Adjustment of strain along [110] under uniaxial stress to obtain a given uniaxial stress in MgGa4CdO8 (F-43m)

Calculations with GFN1-xTB in tblite are used to identify the strain along [110] under uniaxial stress that brings the uniaxial stress of MgGa4CdO8 (F-43m) to 1.513 GPa, within 0.200 GPa. The set of permitted settings comprises -2, -1, +1 and +2 % and nothing beyond these.

The search begins at -1 %, where the result is -0.853 GPa. The result so far is too low. The relation that more stretching needs more tensile stress determines the side on which the search continues, and the calculation at +1 % yields 0.849 GPa.

According to a linear estimate from the last two runs, the target lies at about +1.8 %. The calculation is carried out at +2 %, the nearest available setting, and produces 1.636 GPa. This value lies within the tolerance, and the search concludes.